Finding the thickness of a film with (10-10) faces that gives WMo2 (CdI2 type) a set density of states near the Fermi level

Task: find the thickness of a film with (10-10) faces at which the density of states near the Fermi level of WMo2 (CdI2 type) reaches 0.9 states/eV per atom within 0.1 states/eV per atom, using PBEsol calculations in VASP 6.6.1. Runs can be made at 3.8, 7.7, 11.5 and 15.4 Å only.

Start at 3.8 Å, which gives 1.1 states/eV per atom. With the extreme setting the value is too high, which leaves settings on one side only. 7.7 Å comes next and gives 0.9 states/eV per atom. The result is close enough to 0.9 states/eV per atom, so the search is complete after two runs.